Which of 10 crystals of space group Pm that contain nitrogen has a lattice parameter a of 5.0664 Å, within 0.0200 Å? The lattice parameter a is calculated with LAK in VASP 6.6.1 for one candidate at a time.

The following table gives the known mean atomic mass of every candidate.

| candidate | mean atomic mass (u) |
|---|---|
| Ti4Nb2C3N3 | 37.94 |
| GaIn2BN4 | 45.78 |
| TaNbCN | 74.97 |
| ScGa2BN4 | 31.41 |
| Ti4NbRuC3N3 | 38.62 |
| AlIn3N4 | 53.43 |
| GaInAsN | 68.37 |
| Sc2ZnSnN4 | 41.25 |
| AlGa2BN4 | 29.16 |
| Al2GaInN4 | 36.82 |

Earlier results for crystals of space group Pm that contain nitrogen show that those with a higher mean atomic mass mostly have a larger lattice parameter a. This guides the choice of candidates. The search starts with Al2GaInN4, whose lattice parameter a comes out as 5.2525 Å. Too high a value calls for a lower mean atomic mass, so AlGa2BN4 (29.16 u) follows. It gives 4.9202 Å. A linear estimate from the last two results puts the target near a mean atomic mass of 32.53 u. The nearest remaining candidate is ScGa2BN4 (31.41 u), which yields 5.0562 Å. At 5.0562 Å, the result for ScGa2BN4 satisfies the target, and the search ends here.